This search looks for the biaxial strain in the (10-10) plane that brings the in-plane stress of ZnSe (wurtzite) to -2.78 GPa within 0.30 GPa, using LAMMPS 22 Jul 2025 with Stillinger-Weber. Calculations are possible at -2.4, -1.2, +1.2 and +2.4 %, and at no other settings.

The first run, at +2.4 %, gives 2.64 GPa.

We know that more stretching needs more tensile stress. With the current value too high, the workflow steps to -1.2 % and obtains -1.30 GPa.

Drawing a straight line through the last two points puts the target near -2.6 %. We run at -2.4 %, the closest setting we can use, and get -2.72 GPa.

That is close enough to -2.78 GPa, and the search ends after three runs.

The table below lists every run described above, in the order they were carried out.

| strain (%) | in-plane stress (GPa) |
|---|---|
| 2.4 | 2.64 |
| -1.2 | -1.30 |
| -2.4 | -2.72 |